Search among crystals with the cubic perovskite structure for a target longitudinal speed of sound

Which of 8 crystals with the cubic perovskite structure reaches a longitudinal speed of sound of 5.12 km/s? A deviation of up to 0.20 km/s is accepted. The candidates are calculated one after the other, using PET-MAD-S 1.6+D3(BJ) in UPET 0.3.1.

Known values of the mean nearest-neighbour distance from earlier calculations are listed for all candidates.

```
candidate,mean nearest-neighbour distance (Å)
CsSnCl3,2.997
SrTiO3,2.108
SrHfO3,2.222
CsSnI3,3.341
NaCdF3,2.344
CsSnBr3,3.134
RbCaF3,2.399
SrZrO3,2.237
```

Among crystals with the cubic perovskite structure, a larger mean nearest-neighbour distance mostly goes with a lower longitudinal speed of sound. Earlier results show this. The search uses it as a guide.

1. Run 1: CsSnBr3. Result: 2.93 km/s.
2. The result falls short. The search moves to a smaller mean nearest-neighbour distance. The candidate is RbCaF3, at 2.399 Å. The result is 5.14 km/s.

This crystal is the one sought. The search ends after two runs.